We seek the pressure that brings the mean nearest-neighbour distance of Si3Ge (P3m1) to 2.354 Å. The tolerance is 0.001 Å. Calculations use PBEsol in GPAW 26.7.0. Calculations are available only at 0, 0.5, 1 and 2 GPa.

We start at 0 GPa. This gives 2.371 Å.

Because pressure usually brings the atoms closer together, a result that is too high points to 1 GPa. That setting gives 2.362 Å.

Drawing a straight line through the last two results points to about 1.89 GPa. At the nearest setting, 2 GPa, the result is 2.354 Å.

It matches the target of 2.354 Å within the tolerance. No further runs are needed.